This search looks for an effective hole mass of 0.598 mₑ, within 0.100 mₑ, among 14 crystals of three elements, calculating one candidate at a time with r2SCAN in GPAW.

From earlier calculations, the candidates have the following minimum direct gaps:

| candidate | structure | minimum direct gap (eV) |
|---|---|---|
| TiSiO4 | P2_1/c | 1.9 |
| ScInN2 | Cm | 1.3 |
| AlIn3As4 | Pm | 0.6 |
| KPb2Br5 | I4/mcm | 3.5 |
| KAgI2 | P-3m1 | 3.0 |
| Tl3SbBr6 | Fm-3m | 1.0 |
| B6P5N | Cm | 2.1 |
| Li2CN2 | I4/mmm | 4.0 |
| VBO4 | I-4 | 3.3 |
| K2CuSb | Cmcm | 1.5 |
| KNO3 | R3m | 3.6 |
| GaAl3As4 | Cm | 1.5 |
| ScNiAs | half-Heusler | 1.4 |
| AlIn3N4 | Pc | 0.8 |

Among crystals of three elements, earlier results link a larger minimum direct gap to a larger effective hole mass in most cases. The search uses this. Candidate one is Tl3SbBr6, at 0.095 mₑ. This is too low, so the next candidate has a larger minimum direct gap: GaAl3As4, at 1.5 eV. It gives 0.274 mₑ. By a linear estimate from the last two results, the target lies near a minimum direct gap of 2.4 eV. The closest candidate left is B6P5N (2.1 eV), which yields 0.297 mₑ. Below the target. Next is KAgI2, whose minimum direct gap is larger at 3.0 eV, giving 0.889 mₑ. The search ends without a match. The results so far and the rule that guided the search indicate that the wanted crystal should have a minimum direct gap between 2.1 eV and 3.0 eV, but no untried candidate falls in that range. The closest result was that of KAgI2, at 0.889 mₑ.